Among 15 crystals of space group P4mm, one with a transverse speed of sound of 2.341 km/s (tolerance 0.040 km/s) is sought. Each candidate is calculated in turn at the EAM level in LAMMPS. For all candidates the mean atomic mass is available in advance:

```
candidate     mean atomic mass (u)
FeCo2Ni3                      58.3
FeNi3Pt4                     126.5
Co3Ni3Cu2                     60.0
TiTaW2                       149.1
Mg3Ag13                       92.2
Co2Ni3Cu3                     60.6
FeCo2Ni                       58.1
FeCo2Ni4Pt                    75.4
Co3NiCu5Pt                    74.8
CoNiPd2Pt2                   120.1
Fe2Co3Ni2Pt7                 126.5
CoCuAg2                       84.6
Ta5Co11                       97.1
FeCo2Pd                       70.0
CoNiCu2                       61.2
```

The selection uses a trend from earlier results for crystals of space group P4mm: where the mean atomic mass is higher, the transverse speed of sound is mostly lower. CoCuAg2 is calculated first and gives 2.050 km/s. The result falls short of the target. The next candidate has a lower mean atomic mass: CoNiCu2 (61.2 u), which gives 2.686 km/s. The linear estimate is a mean atomic mass of about 73.9 u. Among the candidates not yet calculated, Co3NiCu5Pt is closest with 74.8 u. It gives 2.366 km/s. Co3NiCu5Pt meets the target with 2.366 km/s, after three runs.